**TiSiN2O (P2_1): solving for the biaxial strain in the (001) plane that yields a given band gap**

This search looks for the biaxial strain in the (001) plane that brings the band gap of TiSiN2O (P2_1) to 2.62 eV within 0.01 eV, using GPAW 26.7.0 with r2SCAN. The set of settings that can be run is fixed to 0, +1.5, +3 and +4.5 %.

The first run, at +1.5 %, gives 2.77 eV.

This is too high. To find out which way the value moves, we make a second run at 0 % and get 2.84 eV.

Going by a straight line through the two latest results, the target should be at roughly +4.7 %. So we take +4.5 %, the nearest available, and obtain 2.62 eV.

That is close enough to 2.62 eV, and the search ends after three runs.